# Going through films with (100) faces to match a net spin moment per atom

Which of 13 films with (100) faces has a net spin moment per atom of 2.00 μB, within 0.06 μB? To find out, we run PBE calculations in the unnamed code, one candidate per run.

The table below lists the density of states near the Fermi level of each candidate, known from earlier calculations.

```
candidate        crystal structure                    film  DOS within 0.2 eV of the Fermi level (states/eV per atom)
FeNiB2(100)                  I-4m2                   7.4 Å                                                        0.6
Fe2Co3Pt(100)                    –  8 Å, Pt at the surface                                                        1.0
FeCoB2(100)                 Pmn2_1                   4.5 Å                                                        0.6
Co2Cu(100)                  I4/mmm                   5.1 Å                                                        0.9
Fe7Co2C3(100)                    –  8 Å, Co at the surface                                                        0.9
Fe2Co5(100)                   C2/m                  11.8 Å                                                        1.1
NbMnGe2Sn2(100)                  –  8 Å, Sn at the surface                                                        0.7
VO2(100)                         –   9 Å, O at the surface                                                        0.4
Nb3Co8(100)                   C2/m                   4.0 Å                                                        1.3
Mn2AlAs(100)                  P2_1                   9.4 Å                                                        0.7
Mn2AlB2(100)                  Cmmm                   5.8 Å                                                        0.6
TaMn(100)                     Cmmm                   6.4 Å                                                        0.9
TiTa3NbC5(100)                   –  9 Å, Ti at the surface                                                        0.4
```

Going by earlier results for films with (100) faces, those whose density of states near the Fermi level is higher mostly have a net spin moment per atom that is larger. That steers the next pick.

Starting with Fe2Co3Pt(100), we get a net spin moment per atom of 1.89 μB.

The result lies below the target. The next candidate therefore has a higher density of states near the Fermi level, namely Fe2Co5(100) at 1.1 states/eV per atom, and gives 1.97 μB.

That matches 2.00 μB, so the search ends here after two runs.